Computational screening of crystals that contain indium by elastic constant C12

One at a time, 11 crystals that contain indium are calculated with SevenNet-0 in SevenNet until one gives an elastic constant C12 of 56.6 GPa within 5.0 GPa. Earlier calculations give the volume per atom of each candidate, as listed below.

| candidate | volume per atom (Å³) |
|---|---|
| Al2Ga3InP6 (P3m1) | 21.697 |
| In3AsO6 (R3) | 13.325 |
| In3Sb2P (I-4m2) | 32.967 |
| AlInS3 (R3c) | 19.833 |
| InCo2Ni (I4/mmm) | 13.254 |
| ZnIn4CdO8 (F-43m) | 13.899 |
| In2SbP (P3m1) | 31.406 |
| In5Ni4Cu (P4/m) | 15.848 |
| GaIn3Sb2As2 (P3m1) | 31.448 |
| ScInO3 (P3m1) | 12.320 |
| AlInO3 (R-3c) | 10.330 |

Within crystals that contain indium, previous results link a larger volume per atom mostly to a lower elastic constant C12. The next candidate is chosen with this in mind.

Starting with In3AsO6 yields 121.5 GPa. Since the value is too high, Al2Ga3InP6 is tried next, having a larger volume per atom of 21.697 Å³. It yields 53.4 GPa. Since this agrees with the target of 56.6 GPa, the search ends with this crystal.